Sought: one of 11 crystals of the CdI2 type with a density of 7.970 g/cm³, within 0.400 g/cm³. Candidates are calculated one at a time with PBEsol in the unnamed code. The mean atomic mass of each candidate is already known:

| candidate | mean atomic mass (u) |
|---|---|
| Ti2N | 36.6 |
| NbW2 | 153.5 |
| Ga2Au | 112.1 |
| Al2Pt | 83.0 |
| AgW2 | 158.5 |
| Ag2Au | 137.6 |
| PtRu2 | 132.4 |
| WMo2 | 125.2 |
| Al2Ni | 37.6 |
| LiAg2 | 74.2 |
| AsTe2 | 110.0 |

For crystals of the CdI2 type, earlier results link a higher mean atomic mass to a higher density in most cases. The choice follows this rule. The search starts with AgW2, which gives 16.549 g/cm³. This is too high, so the next candidate has a lower mean atomic mass: Al2Pt, with 83.0 u. It gives 9.019 g/cm³. Following a linear estimate, the target should lie at a mean atomic mass of about 72.5 u. No remaining crystal is closer to this than LiAg2, at 74.2 u. Its result is 7.720 g/cm³. This is within the tolerance, and the search stops at this crystal after three runs.